Target: a maximum zone-centre phonon frequency without LO shift of 292.21 cm⁻¹, within 20.00 cm⁻¹. Candidates: 13 crystals that contain aluminium. Method: PET-OMat-S in UPET, one calculation per candidate.

The table below shows each candidate's mean nearest-neighbour distance, as found in earlier calculations.

| candidate | structure | mean nearest-neighbour distance (Å) |
|---|---|---|
| CaLaAl8 | Cmmm | 2.76 |
| Al5In3P8 | Cm | 2.41 |
| Al4InN5 | R-3m | 2.08 |
| Al2In3Sb4N | R3m | 2.59 |
| Al3Cu3Ru4 | C2/m | 2.53 |
| MgAl4As4Se | R3m | 2.48 |
| Al2In3Sb3N2 | Imm2 | 2.38 |
| Ta2Al5Rh | P4/mmm | 2.72 |
| Al3Ga3SbP5 | P3m1 | 2.41 |
| AlIn3SbN3 | Pm | 2.06 |
| Al5GaAs3P3 | P3m1 | 2.41 |
| Nb3AlRu2 | P4/mmm | 2.77 |
| AlRh2Ir | P4/mmm | 2.65 |

The choice is guided by a trend seen earlier for crystals that contain aluminium: those with a larger mean nearest-neighbour distance tend to have a lower maximum zone-centre phonon frequency without LO shift.

The first candidate is Al5GaAs3P3, with a maximum zone-centre phonon frequency without LO shift of 448.52 cm⁻¹. That is too high, so a crystal with a larger mean nearest-neighbour distance is next: AlRh2Ir, whose mean nearest-neighbour distance is 2.65 Å. It gives 319.32 cm⁻¹. The last two results, taken on a straight line, suggest a mean nearest-neighbour distance of roughly 2.70 Å. Nearest to that among the rest is Ta2Al5Rh (2.72 Å), giving 336.48 cm⁻¹. Here the rule of thumb fails: Ta2Al5Rh lands further from the target. Mean nearest-neighbour distance is clearly only part of the picture. The search continues. To bring the value down, I go to a crystal with a larger mean nearest-neighbour distance: Nb3AlRu2 (2.77 Å). It gives 288.91 cm⁻¹. This is the crystal we were looking for, found after four runs.